The aim of this search is to find which of 12 crystals of three elements has a volume per atom of 10.7 Å³, within 1.0 Å³. The volume per atom is calculated with PBE in the unnamed plane-wave code for one candidate at a time. The following table gives the mean atomic mass of each candidate, which is known beforehand.

| candidate | structure | mean atomic mass (u) |
|---|---|---|
| MgSI | P4/mmm | 61.09 |
| Sc2B5F | P-6m2 | 20.37 |
| Ga3Bi2N3 | P4/mmm | 83.64 |
| SnPb3S4 | I4/mmm | 108.57 |
| TiB2N3 | P4/mmm | 18.58 |
| TiW2C3 | P-3m1 | 75.26 |
| In2SbAs | I-42d | 106.58 |
| ZrTi2B3 | P-6m2 | 36.56 |
| Mg3ZrN | P4/mmm | 35.63 |
| La3MgTe2 | P6/mmm | 116.04 |
| Al3HgF4 | Im-3m | 44.69 |
| HfTeSe5 | R32 | 100.14 |

For crystals of three elements, it is known from earlier results that the mean atomic mass and the volume per atom mostly rise together: those with a higher mean atomic mass tend to have a larger volume per atom. This served as a guide in choosing.

The first candidate is Ga3Bi2N3, and its volume per atom comes out as 30.1 Å³. Since the result lies above the target, the next candidate should have a lower mean atomic mass. This is ZrTi2B3, with 36.56 u, and its calculation gives 12.8 Å³. A straight line through the last two results puts the target at a mean atomic mass of about 30.85 u. Of the remaining candidates, Mg3ZrN comes nearest, with 35.63 u, and it gives 21.6 Å³. With Mg3ZrN, the result moved in the direction opposite to the one suggested by the mean atomic mass. The rule of thumb is thus only approximate, and the search proceeds. Since the result lies above the target, the next candidate should have a lower mean atomic mass. This is TiB2N3, with 18.58 u, and its calculation gives 11.1 Å³. With this result the search is complete: this crystal is the one that was looked for, and it took four runs to find it.